### Screening of crystals of space group Cm for a target maximum zone-centre phonon frequency without LO shift

The objective was a maximum zone-centre phonon frequency without LO shift of 337.58 cm⁻¹, within 10.00 cm⁻¹, from one of 11 crystals of space group Cm. Candidates were calculated one after another in MACE 0.3.16 with MACE-MPA-0.

The table below gives the known mean atomic mass for every candidate.

| candidate | mean atomic mass (u) |
|---|---|
| Sc3InO6 | 34.57 |
| B4SbAsP2 | 37.73 |
| CoNi2PdSi8 | 42.28 |
| Mg3BeO4 | 18.24 |
| Ir4SiGe3 | 126.86 |
| Cr7MoN8 | 35.75 |
| Mg2Cd6Se5S3 | 75.88 |
| Zr2Hf3TiN6 | 70.82 |
| Al3GaIn2Sb6 | 92.57 |
| Al6Sb5As | 70.47 |
| SiGe2PbTe5 | 113.17 |

Among crystals of space group Cm, earlier data showed mean atomic mass and maximum zone-centre phonon frequency without LO shift mostly moving in opposite directions: a higher mean atomic mass usually meant a lower maximum zone-centre phonon frequency without LO shift. Candidates were picked accordingly.

The initial candidate, SiGe2PbTe5, yielded a maximum zone-centre phonon frequency without LO shift of 240.82 cm⁻¹.

Too low. The next candidate, Al3GaIn2Sb6, had a lower mean atomic mass (92.57 u) and gave 289.10 cm⁻¹.

A straight-line estimate through the two latest results pointed to a mean atomic mass near 71.88 u. Among the candidates left, Zr2Hf3TiN6 (70.82 u) was closest. Its result was 514.68 cm⁻¹.

A straight line through the last two results put the target at a mean atomic mass of about 87.90 u. Of the remaining candidates, Mg2Cd6Se5S3 came nearest (75.88 u) and gave 330.19 cm⁻¹.

The result met the target of 337.58 cm⁻¹ within the tolerance, so this was the crystal being sought.